We search among 11 crystals of 5 elements for a crystal with a maximum zone-centre phonon frequency without LO shift of 767 cm⁻¹, within 10 cm⁻¹. We calculate the maximum zone-centre phonon frequency without LO shift for one candidate at a time with PBE in VASP 6.6.1.

The candidates and their known mean atomic mass are as follows.

<table>
<tr><th>candidate</th><th>structure</th><th>mean atomic mass (u)</th></tr>
<tr><td>BaSrHfPbO6</td><td>Pmm2</td><td>70.7</td></tr>
<tr><td>K2ZrAlBO6</td><td>R3m</td><td>27.6</td></tr>
<tr><td>Li2MgPbP2O8</td><td>P-3</td><td>31.1</td></tr>
<tr><td>BaSrHfTiO6</td><td>Pmm2</td><td>54.7</td></tr>
<tr><td>BaSrHfTiO6</td><td>F-43m</td><td>54.7</td></tr>
<tr><td>BaSrReSnO6</td><td>P3m1</td><td>62.6</td></tr>
<tr><td>Al2In2SbAs2P</td><td>C2</td><td>73.3</td></tr>
<tr><td>BaSrZrSnO6</td><td>I-4</td><td>53.1</td></tr>
<tr><td>KNaNbVO6</td><td>Pmmm</td><td>30.2</td></tr>
<tr><td>BaCNClO</td><td>P2_1/m</td><td>43.0</td></tr>
<tr><td>BaNa2MgP2O8</td><td>P-3</td><td>28.4</td></tr>
</table>

The choice of candidates follows a trend seen in earlier results for crystals of 5 elements. In these, a higher mean atomic mass usually comes with a lower maximum zone-centre phonon frequency without LO shift.

The search begins with K2ZrAlBO6, which yields 1091 cm⁻¹.

Since the result is too high, the next candidate has a higher mean atomic mass. BaCNClO (43.0 u) gives 2211 cm⁻¹.

Contrary to the rule of thumb, BaCNClO takes the value further from the target. The mean atomic mass evidently does not decide the outcome alone, and the search goes on. To bring the value down, we move to Al2In2SbAs2P, which has a higher mean atomic mass (73.3 u). Its result is 394 cm⁻¹.

A straight line through the last two results puts the target at a mean atomic mass of about 67.1 u. Of the remaining candidates, BaSrHfPbO6 comes closest (70.7 u) and gives 731 cm⁻¹.

The value falls short of the target. We therefore choose BaSrReSnO6, whose mean atomic mass is lower at 62.6 u, and obtain 770 cm⁻¹.

The crystal thus meets the target of 767 cm⁻¹, and no further candidate is needed.